## Selecting from crystals that contain tungsten by formation energy

Using PBEsol in VASP, candidates from 13 crystals that contain tungsten are calculated one after another until one has a formation energy of 0.29 eV/atom, within 0.05 eV/atom.

The mean nearest-neighbour distance of each candidate, known from earlier calculations:

| candidate | mean nearest-neighbour distance (Å) |
|---|---|
| Ta2WCN2 (Pm) | 2.07 |
| Nb2WCN2 (Immm) | 2.17 |
| TaWMo (Fmm2) | 2.72 |
| W3Mo2 (C2/m) | 2.72 |
| NbV2WSi4 (Pmm2) | 2.55 |
| Ir2W (cubic Laves) | 2.67 |
| BaSrNiWO6 (F-43m) | 2.11 |
| Ru3W (P6_3/mmc) | 2.67 |
| AlWMo3S8 (R3m) | 2.31 |
| WSb2 (I4/mcm) | 2.86 |
| Ti4Ni2WMoSi8 (Cm) | 2.37 |
| WSi2 (Fddd) | 2.58 |
| TaAl2WN4 (P3m1) | 1.91 |

Among crystals that contain tungsten, a larger mean nearest-neighbour distance has mostly gone with a higher formation energy in earlier results, and the choice follows this.

The first candidate is Ti4Ni2WMoSi8. Its formation energy comes out at −0.52 eV/atom. Below the target. A larger mean nearest-neighbour distance is tried with TaWMo (2.72 Å), which gives −0.08 eV/atom. The result falls short, so the search moves to a larger mean nearest-neighbour distance: WSb2 (2.86 Å) yields 0.27 eV/atom. This is the crystal the search was for, and no further candidate is checked.